**Tuning the minimum direct gap of SrTiO3 (I4/mcm) through the shear strain between [110] and [001]**

Calculations with LDA in GPAW 26.7.0 locate the shear strain between [110] and [001] at which the minimum direct gap of SrTiO3 (I4/mcm) comes to 1.906 eV, accepting a deviation of 0.004 eV. Before these calculations, the crystal structures are relaxed with PBEsol. We compute this quantity only at 0, +1.5, +3 and +4.5 %.

Starting at 0 %, we obtain a value of 1.919 eV. Because the first run sits at an extreme setting and its value exceeds the target, every remaining candidate lies on one side. The next run uses +1.5 % and yields 1.907 eV. This run satisfies the tolerance and completes the search.